To find a crystal with a mean nearest-neighbour distance of 1.86 Å (tolerance 0.01 Å) among 12 crystals of space group P3_121 that contain oxygen, we calculated candidates individually with SevenNet-l3i5 in SevenNet. The table below lists the known mean atomic mass of each candidate.

```
candidate,mean atomic mass (u)
GaSbO4,43
AlBiO4,50
GeO2,35
SiO2,20
HfO2,70
AlPO4,20
GaPO4,27
AlSbO4,35
AlAsO4,28
GaAsO4,35
TiO2,27
GaBiO4,57
```

For crystals of space group P3_121 that contain oxygen, earlier results indicate that the mean nearest-neighbour distance is mostly larger where the mean atomic mass is higher. This served as a guide in the search.

For AlSbO4, the first candidate, the calculated mean nearest-neighbour distance is 1.79 Å. With the value below the target, we turned to GaSbO4, whose mean atomic mass is higher at 43 u, giving 1.86 Å. This crystal is therefore the one sought, and the search ended after two runs.